Using VASP with MS2, runs at several values of the pressure are made until the lattice parameter b of TiSiO4 (P2/c) is within 0.0040 Å of 5.1835 Å. Runs are available only at the following settings: 0, 4, 8 and 16 GPa.

A first run at 16 GPa yields 5.1073 Å. So far the result is too low. It is known that pressure usually shortens the lattice parameters, which points the search toward 8 GPa. That run gives 5.1381 Å. A linear estimate based on the last two runs suggests -3.8 GPa. Since 0 GPa is the nearest setting available, that is where the next run goes. It gives 5.1827 Å. This result is close enough to the target of 5.1835 Å, and the search stops after three runs.